Among 8 crystals of space group Amm2, I looked for one with a net spin moment per atom of 0.616 μB, within 0.050 μB. I calculated the net spin moment per atom with r2SCAN in VASP, one candidate at a time. The geometries were relaxed with PBEsol in a separate step before I ran these calculations. The table below lists the density of states near the Fermi level of each candidate, taken from earlier calculations.

| candidate | DOS within 0.2 eV of the Fermi level (states/eV per atom) |
|---|---|
| Co2PdPt3Si3 | 0.23 |
| Fe2Co2NiPt | 0.71 |
| Co4Ir2WMo | 0.48 |
| NbMnC2 | 0.58 |
| Co5PdSiGe2 | 0.36 |
| Fe6CoNi | 0.60 |
| CoCu | 0.61 |
| Mn3Ni2AgP3 | 0.66 |

Earlier results show that, among crystals of space group Amm2, a higher density of states near the Fermi level mostly goes with a larger net spin moment per atom. This guided which candidate I tried next.

The first candidate was Mn3Ni2AgP3. Its net spin moment per atom came out as 1.029 μB. To bring the value down, I turned to a crystal with a lower density of states near the Fermi level. That was NbMnC2, at 0.58 states/eV per atom, which gave 0.637 μB. This crystal is the one I was looking for, so the search ends here.